### Effect of pressure on the mean nearest-neighbour distance of NaSn2As2 (R-3m)

The search determines the pressure at which the mean nearest-neighbour distance of NaSn2As2 (R-3m) reaches 2.7242 Å to within 0.0030 Å, using PBEsol calculations in VASP. The runs are restricted to 0, 1, 2 and 3 GPa.

The first run, at 0 GPa, gives 2.7636 Å.

The value so far is too high. Since pressure usually brings the atoms closer together, the next run uses 2 GPa, which gives 2.7325 Å.

A straight line through the last two runs reaches the target at about 2.5 GPa, and the nearest available setting, 3 GPa, gives 2.7196 Å.

The target of 2.7242 Å falls between the results of the neighbouring settings 2 GPa and 3 GPa, and the search ends without a setting that meets it. Linear interpolation suggests about 2.6 GPa. Of the two, 3 GPa is closer, with 2.7196 Å.